The elastic constant C13 of crystals of space group P4/mmm and the choice of a crystal

Calculations with PBEsol in VASP, one candidate at a time, are to find which of 12 crystals of space group P4/mmm has an elastic constant C13 of 65.0 GPa within 7.0 GPa.

For each candidate the formation energy is known from earlier calculations and appears in the following table.

```json
[
  {"candidate": "Co3Cu", "formation energy (eV/atom)": 0.0980},
  {"candidate": "Mg2AsH", "formation energy (eV/atom)": -0.4015},
  {"candidate": "BaZrSeO2", "formation energy (eV/atom)": -2.5610},
  {"candidate": "Sr2HfTiO6", "formation energy (eV/atom)": -3.3650},
  {"candidate": "IrRu", "formation energy (eV/atom)": -0.0308},
  {"candidate": "RbScHf2O6", "formation energy (eV/atom)": -3.1039},
  {"candidate": "Ga2FePt", "formation energy (eV/atom)": -0.3558},
  {"candidate": "Zr2BC", "formation energy (eV/atom)": -0.6470},
  {"candidate": "InPt2Ir", "formation energy (eV/atom)": -0.1665},
  {"candidate": "Ba2ZrNbO6", "formation energy (eV/atom)": -3.1688},
  {"candidate": "NbAlC2", "formation energy (eV/atom)": -0.0809},
  {"candidate": "Cs2YAgCl6", "formation energy (eV/atom)": -1.8551}
]
```

Since earlier results for crystals of space group P4/mmm mostly pair a higher formation energy with a higher elastic constant C13, the search is steered accordingly.

The search starts with Mg2AsH, which gives 19.6 GPa. The result is too low, which points to a higher formation energy. The next candidate is therefore Co3Cu, with a formation energy of 0.0980 eV/atom, and it gives 183.5 GPa. Drawn through the last two results, a straight line meets the target at a formation energy of about -0.2631 eV/atom. Nearest among those left is Ga2FePt, at -0.3558 eV/atom. It yields 163.3 GPa. The search ends here. Its guiding rule and the values found so far require a formation energy between -0.4015 eV/atom and -0.3558 eV/atom, a range that none of the untried candidates occupies. The closest value, 19.6 GPa, was found for Mg2AsH.